# GaSe (P-6m2): adjusting the biaxial strain in the (0001) plane to match a given mean nearest-neighbour distance

Here is a search problem. For GaSe (P-6m2), at which biaxial strain in the (0001) plane does the mean nearest-neighbour distance come to 2.4600 Å within 0.0010 Å? The runs use SevenNet-0+D3(BJ) in SevenNet. Only the settings 0, +1.2, +2.4 and +3.6 % are open to us, so we work with these.

Run one is at +1.2 % and yields 2.4671 Å.

With the result too high, we use a piece of physics: stretching a crystal usually moves its atoms apart. That puts the next setting at 0 %, and the calculation gives 2.4594 Å. We are within the tolerance now, and the search stops.